Which of 9 crystals that contain sulfur comes to a minimum direct gap of 1.08 eV, within 0.04 eV, was determined through successive PBEsol calculations in GPAW, one candidate per run. Earlier calculations give the formation energy for each candidate, as shown below.

| candidate | formation energy (eV/atom) |
|---|---|
| ZrZnCu2S4 (I-42m) | -0.813 |
| Li2ScBiS4 (C2/m) | -1.297 |
| ZnCd2Te2S (I-4m2) | -0.451 |
| Mg3Zn3Se2S4 (P3m1) | -1.061 |
| CdZnS2 (P-3m1) | -0.510 |
| MgZn2HgS4 (P3m1) | -0.796 |
| Sn4TeSe4S3 (P3m1) | -0.344 |
| ZnGa2S4 (Cccm) | -0.467 |
| CdZnS2 (R3m) | -0.705 |

In earlier results for crystals that contain sulfur, the minimum direct gap mostly falls as the formation energy rises, and this relation guided which candidate came next.

A calculation for Sn4TeSe4S3, the first candidate, yields 0.61 eV. Since the value falls short of the target, the next candidate is CdZnS2 (R3m), whose formation energy is lower at -0.705 eV/atom. Its result is 1.26 eV. From the last two results, a linear estimate points to a formation energy of about -0.605 eV/atom. Among the crystals not yet calculated, CdZnS2 (P-3m1) lies nearest, at -0.510 eV/atom, and gives 1.08 eV. Its result meets the target of 1.08 eV within the tolerance, which identifies it as the crystal sought.